Using rigid-ion Morse in LAMMPS 22 Jul 2025, we calculate the volume per atom of one candidate after another from 12 crystals of space group Cmm2 until one comes within 0.07 Å³ of 10.27 Å³. The mean atomic mass of each candidate is known already. The values are these:

```
candidate,mean atomic mass (u)
SiGeSn2O8,38.84
Zr2SiGeO8,34.26
TiSiSn2O8,36.78
SiGe2SnO8,35.00
Zr2TiSiO8,32.20
ZrSiGe2O8,32.71
ZrSi2GeO8,29.00
Zr2SiSnO8,38.10
TiGe2SnO8,36.65
Zr2GeSnO8,41.81
Si2GeSnO8,31.29
Ti2Sn3O10,40.79
```

The choice is guided by earlier results for crystals of space group Cmm2, in which those with a higher mean atomic mass mostly have a larger volume per atom as well.

Starting with Si2GeSnO8, we obtain a volume per atom of 9.47 Å³. The result is below the target. We therefore move to a higher mean atomic mass and take SiGe2SnO8 (35.00 u), which gives 9.73 Å³. That is too low, so the next candidate is a crystal with a higher mean atomic mass: SiGeSn2O8, whose mean atomic mass is 38.84 u. It gives 10.35 Å³. From the last two results, a straight line suggests a mean atomic mass of about 38.34 u. The remaining candidate closest to this is Zr2SiSnO8 (38.10 u), giving 11.41 Å³. With Zr2SiSnO8 the value moved in the wrong direction, which shows that mean atomic mass does not decide everything. The search continues. Since the value exceeds the target, the next candidate should have a lower mean atomic mass. This is TiGe2SnO8, at 36.65 u, which yields 10.27 Å³. Since this agrees with 10.27 Å³, the crystal sought has been found, after five runs.